This search looks for the biaxial strain in the (001) plane at which the mean nearest-neighbour distance of In2SiGeO7 (Cm) comes to 1.760 Å, within 0.001 Å, using r2SCAN in VASP. The available runs cover -1.5, 0, +1.5 and +3 % and no other settings.

At 0 %, the first calculation yields 1.757 Å.

The current result is too low, and stretching a crystal usually moves its atoms apart. The next run therefore uses +1.5 % and yields 1.760 Å. This value falls within the tolerance, and the search concludes.